The task is to find the pressure that gives NaLiMg2F6 (Amm2) a lattice parameter c of 9.024 Å. The result may differ from the target by 0.020 Å. Each run uses LDA in SIESTA. We can run calculations at the following settings only: 0, 2.5, 5 and 10 GPa.

A first calculation at 0 GPa yields 9.494 Å. At this point the value is too high. The relevant fact is that pressure usually shortens the lattice parameters. This points to 2.5 GPa as the next setting. The run gives 9.356 Å. A linear estimate from the last two runs puts the target near 8.5 GPa. The closest setting that can be used is 10 GPa. The run there gives 9.038 Å. This value is close enough to 9.024 Å. The search ends after three runs.